The electron affinity of 11 films with (11-20) faces that contain tin is computed candidate by candidate at the PBE level in SIESTA until a value of 2.98 eV within 0.04 eV is obtained. Earlier calculations provide the band gap of every candidate, and these values are collected below.

```
candidate	crystal structure	film	band gap (eV)
Mg2Sn2TeSeC2(11-20)	–	8 Å, Se at the surface	0.2
Ge2Sn(11-20)	P-3m1	6.4 Å, H-capped	1.0
ZrHfNi2Sn2(11-20)	R3m	4.3 Å	0.3
MgSnAs2(11-20)	R3m	4.3 Å	1.2
SiSn3(11-20)	R3m	4.5 Å, H-capped	1.6
SnGeSiC(11-20)	P3m1	3.7 Å	0.8
Ge2SnTe3(11-20)	–	13 Å, Sn at the surface	0.2
SiSnC2(11-20)	R3m	10.0 Å	0.3
Si2Sn(11-20)	P3m1	6.2 Å, H-capped	1.5
Si2GeSn(11-20)	R3m	4.1 Å, H-capped	2.0
ScTaPd2Sn2(11-20)	R3m	4.5 Å	0.2
```

Candidates are selected on the basis that, for films with (11-20) faces that contain tin, earlier results mostly link a larger band gap with a smaller electron affinity. Mg2Sn2TeSeC2(11-20) is calculated first and gives 4.13 eV. The value exceeds the target, so a candidate with a larger band gap is chosen. For Si2GeSn(11-20) (2.0 eV), 2.96 eV is obtained. This result is within the tolerance, so this crystal was identified as the one sought.